Target density of states near the Fermi level of Ti (P6/mmm) and the corresponding thickness of a film with (0001) faces

At what thickness of a film with (0001) faces does Ti (P6/mmm) have a density of states near the Fermi level of 1.128 states/eV per atom, within 0.020 states/eV per atom? This is determined by calculation, using PBE in SIESTA 5.4.2. All structures were first relaxed at the PBEsol level. Calculations can only be run at the following settings: 7.5, 10.3, 13 and 15.8 Å.

The initial run was made at 7.5 Å and gave 1.498 states/eV per atom. Because the first setting was at the edge of the range and its value was too high, the remaining settings all lie in one direction. 10.3 Å follows and returns 1.252 states/eV per atom. That was in the right direction but short of the target. Going further, to 13 Å, gives 1.230 states/eV per atom. The step helped but did not go far enough. The next run, at 15.8 Å, gives 1.127 states/eV per atom. That lies within tolerance, and no further runs are needed.